We look for the share of Ga replaced by B that brings the volume per atom of Sc2AlGaN4 (P3m1) to 11.51 Å³, allowing a deviation of 0.06 Å³. The runs are PBEsol calculations carried out in VASP 6.6.1. Here the available settings are 0, 33.3, 66.7 and 100 %, and results exist for no others.

We begin at 33.3 % and obtain 11.98 Å³. The value is above the target, but one run alone does not show the direction, so we try 0 % next and obtain 12.52 Å³. On a straight line through the last two points, the target lies at about 62 %. The closest setting we can use is 66.7 %, and there the result is 11.52 Å³. With 11.52 Å³ at 66.7 %, the target of 11.51 Å³ is met, and the search ends after three runs.